An elastic constant C11 of 130 GPa, within 5 GPa, is the target of this search among 10 crystals that contain oxygen. For each candidate, the elastic constant C11 is obtained from a separate PBE+D3 calculation in SIESTA 5.4.2. Values of mean nearest-neighbour distance from earlier calculations are given for each candidate in the following table.

```
candidate	mean nearest-neighbour distance (Å)
CdSnO3 (R32)	2.149
LiBiO3 (R-3c)	1.959
GeO2 (P4_2/mnm)	1.914
Bi2IBrO2 (P4mm)	2.690
Bi2SeO2 (R-3m)	2.495
Sb2IBrO2 (P4mm)	2.622
SnO2 (P4_2/mnm)	2.105
Ba2ZnHgO4 (P4/mmm)	2.187
ZnO (wurtzite)	1.996
Zn3CdO4 (P3m1)	2.007
```

In earlier results for crystals that contain oxygen, the elastic constant C11 is mostly lower when the mean nearest-neighbour distance is larger. The selection of candidates is based on this.

A first calculation is made for Bi2SeO2, yielding 124 GPa. This result is below the target, so a crystal with a smaller mean nearest-neighbour distance is taken next: Ba2ZnHgO4, whose mean nearest-neighbour distance is 2.187 Å. It gives 112 GPa. The calculation of Ba2ZnHgO4 does not follow the rule of thumb, as the result moved away from the target. Other factors besides the mean nearest-neighbour distance are thus involved, and the search continues. A smaller mean nearest-neighbour distance is sought in the next candidate because the last result lies below the target. This leads to SnO2, with 2.105 Å, which gives 129 GPa. The search ends here, since this crystal reaches the target of 130 GPa within the tolerance after three runs.